At which biaxial strain in the (0001) plane does WMoTe2Se2 (P-6m2) reach a mean nearest-neighbour distance of 2.6424 Å, within 0.0010 Å? We settle this with PBE+D3(BJ) calculations done in VASP 6.6.1. Only the settings -1.2, 0, +1.2 and +2.4 % are available for runs.

At 0 %, the starting point, the result is 2.6275 Å. Our current value was too low. Physics helps here: stretching a crystal usually moves its atoms apart. That fixes the side of the next setting, +1.2 %, and the run there gave 2.6349 Å. A linear estimate from the two most recent runs gives about +2.4 %. The nearest available setting is +2.4 %, which yields 2.6428 Å. This lies close enough to the target value of 2.6424 Å, so no further runs are needed.